Question: which of 11 crystals of the CsCl type has a maximum zone-centre phonon frequency without LO shift of 247.7 cm⁻¹, within 10.0 cm⁻¹? The maximum zone-centre phonon frequency without LO shift is calculated for one candidate at a time with PBE+D3 in CP2K 2026.2.

Earlier calculations give the following volume per atom for the candidates.

| candidate | volume per atom (Å³) |
|---|---|
| SrHg | 31.20 |
| RbAu | 33.61 |
| LiHg | 17.81 |
| CdAg | 19.41 |
| LiAu | 14.04 |
| SrCd | 33.19 |
| LaAg | 27.70 |
| SrTl | 34.06 |
| LiPb | 22.48 |
| LiAg | 14.87 |
| CaCd | 27.50 |

The choice of candidate relies on earlier results for crystals of the CsCl type, in which a larger volume per atom mostly came with a lower maximum zone-centre phonon frequency without LO shift.

For SrHg, calculated first, the result is 85.0 cm⁻¹.

Being below the target, this result points to a crystal with a smaller volume per atom. CdAg, whose volume per atom is 19.41 Å³, gives 116.6 cm⁻¹.

Since the value is below the target, LiAu follows, with its smaller volume per atom of 14.04 Å³. It gives 377.4 cm⁻¹.

Linear estimate from the last two results: volume per atom about 16.71 Å³. Closest remaining candidate LiHg (17.81 Å³) gives 248.3 cm⁻¹.

The target was 247.7 cm⁻¹, and this crystal meets it. Search stopped after four runs.